This report follows a search among 12 crystals of three elements. The target is a band gap of 4.82 eV within 0.10 eV, and we calculate each candidate with r2SCAN+D3(BJ) in GPAW. These calculations start from structures that we relax beforehand with PBEsol.

We already know the mean atomic mass of all candidates, as the following table shows.

| candidate | mean atomic mass (u) |
|---|---|
| AlGa2As3 (P3m1) | 65 |
| NaLiTe2 (P6_3/mmc) | 71 |
| SrMg2Bi2 (P-3m1) | 111 |
| Na2CO3 (C2/m) | 18 |
| CuAgN (P-6m2) | 62 |
| Si2CN4 (P2_1/m) | 18 |
| GaInSe3 (R32) | 84 |
| In2AsP (P-4m2) | 84 |
| NaInS2 (R-3m) | 50 |
| SrMgSe2 (R-3m) | 67 |
| AlIn3O6 (Cm) | 47 |
| Ga5Sb4P (I-4) | 87 |

Among crystals of three elements, a higher mean atomic mass mostly goes with a smaller band gap, according to earlier results. The search uses this to pick candidates.

The search begins with NaInS2. Its band gap is 2.34 eV.

We are below the target and move to a lower mean atomic mass: Na2CO3, at 18 u, yields 4.77 eV.

This crystal is the one the search looks for, so it ends here.